The task is to find the share of Si replaced by Ge at which the lattice parameter a of ZrHfCo4Si4 (Cmmm) reaches 5.273 Å, within 0.006 Å. Calculations with WC in SIESTA answer this. Calculations are available only at 0, 25, 50, 75 and 100 %.

At 75 %, the first run gives 5.330 Å. The result is too high. A single run cannot show the direction. The next run is at 50 %, and it gives 5.309 Å. A straight line through the last two runs reaches the target at about 7 %. The nearest available setting is 0 %. It gives 5.245 Å. A linear estimate from the last two runs puts the target near 22 %. The closest setting that can be used is 25 %. The run there gives 5.275 Å. The tolerance is met. The search took four runs in total.

The runs described above are listed below in the order in which they were made.

| share replaced (%) | a (Å) |
|---|---|
| 75 | 5.330 |
| 50 | 5.309 |
| 0 | 5.245 |
| 25 | 5.275 |